Screening point defects in crystals that contain nitrogen for a given gap between filled and empty levels

Using the unnamed code with HISS, the gap between filled and empty levels is calculated for candidates from 9 point defects in crystals that contain nitrogen, one at a time, until one reaches 2.39 eV within 0.08 eV. The candidates and their change in volume per atom, as obtained in earlier calculations, are tabulated below.

```json
[
  {"candidate": "Mg2InPN4", "crystal structure": "Pmn2_1", "defect": "Ge-doped, cell of 64 atoms", "change in volume (%)": -0.60},
  {"candidate": "CuCSN", "crystal structure": "R3m", "defect": "6.25% Cd", "change in volume (%)": 3.47},
  {"candidate": "GaN", "crystal structure": "wurtzite", "defect": "Sb-doped, cell of 36 atoms", "change in volume (%)": 2.94},
  {"candidate": "AlGaPN", "crystal structure": "Pmn2_1", "defect": "12.5% Mn", "change in volume (%)": -0.28},
  {"candidate": "Mg2InSbN4", "crystal structure": "Pmn2_1", "defect": "Ag-doped, cell of 64 atoms", "change in volume (%)": 0.75},
  {"candidate": "AlN", "crystal structure": "wurtzite", "defect": "Li-doped, cell of 72 atoms", "change in volume (%)": 0.58},
  {"candidate": "Si3N4", "crystal structure": "P6_3/m", "defect": "Rh-doped, cell of 42 atoms", "change in volume (%)": 1.23},
  {"candidate": "Mg3BN3", "crystal structure": "P4/mmm", "defect": "P-doped, cell of 56 atoms", "change in volume (%)": 3.82},
  {"candidate": "Si2N2O", "crystal structure": "Cmc2_1", "defect": "Co-doped, cell of 40 atoms", "change in volume (%)": 1.81}
]
```

For point defects in crystals that contain nitrogen, previous results indicate that the gap between filled and empty levels is mostly larger where the change in volume per atom is larger, and the search makes use of this.

A first calculation, for Ge-doped Mg2InPN4, returns 1.23 eV. This is too low, so a crystal with a larger change in volume per atom comes next: Rh-doped Si3N4, whose change in volume per atom is 1.23 %. It gives 2.40 eV. With this the search is complete after two runs: this is the crystal required.